**Target band gap of BAs (zinc blende) reached through the biaxial strain in the (001) plane**

Calculations with PBE in Quantum ESPRESSO are used to find the biaxial strain in the (001) plane at which BAs (zinc blende) has a band gap of 1.07 eV, to within 0.02 eV. Calculations are available for -2.4, -1.6, -0.8 and 0 % only.

A first run at 0 % gives 1.21 eV. The first run was made at the extreme setting and gave a value that is too high, so only settings on one side remain. The next run, at −1.6 %, gives 1.00 eV. A straight line through the last two runs reaches the target at about −1.07 %. The nearest available setting, −0.8 %, gives 1.11 eV. No available setting gives a value within the tolerance. The target of 1.07 eV lies between the results for −1.6 % and −0.8 %, which are neighbours. Of these, −0.8 % is closer, at 1.11 eV, and a linear estimate places the target at about −1.09 %.